To see where the strain normal to the plane of Ni3Si (Cu3Au type) comes to -0.83 % within 0.20 %, I varied the biaxial strain in the (110) plane and calculated each case with LDA in VASP 6.6.1. Of all the settings, only -2, -1, +1 and +2 % are open to me for runs.

My first run, at +2 %, gave -1.34 %. The last result was too low, and since a crystal that is stretched in a plane usually gets thinner across it, -1 % was the sensible next setting. That run gave 0.80 %. A straight line through the last two runs reaches the target at about +1.3 %. The nearest setting I could use was +1 %, and it gave -0.71 %. That falls within the tolerance, so I did not need further runs. It took three runs in all.